Here the goal is a density of 8.61 g/cm³ for Fe3Co2Ni (P-3m1), to within 0.01 g/cm³, by adjusting the biaxial strain in the (0001) plane. I did the calculations with PBEsol in VASP. The only settings I can do runs at are 0, +0.75, +1.5 and +2.25 %.

At +2.25 % the first calculation gives 8.43 g/cm³. The result so far is too low, and stretching a crystal usually lowers its density. That points to +1.5 %, and the run there gave 8.52 g/cm³. Fitting a straight line to the last two points puts the target near +0.75 %, so I ran the closest available setting, +0.75 %, and got 8.61 g/cm³. This is close enough to 8.61 g/cm³, so no further runs were needed.